## How the mean nearest-neighbour distance of Ga3InAsN3 (P3m1) depends on strain along [0001] under uniaxial stress: status of the search

The question for Ga3InAsN3 (P3m1) is at which strain along [0001] under uniaxial stress its mean nearest-neighbour distance reaches 2.0339 Å, within 0.0005 Å. I am answering it with PBEsol calculations in Quantum ESPRESSO. Runs are possible only at -1.2, 0, +1.2 and +2.4 %, so the answer has to come from these settings.

I started at 0 %, which gives 2.0370 Å. The value so far was too high. Since stretching a crystal usually moves its atoms apart, I moved to −1.2 %, on the side this points to, and obtained 2.0342 Å. This result lies within the tolerance, and I ended the search at this point.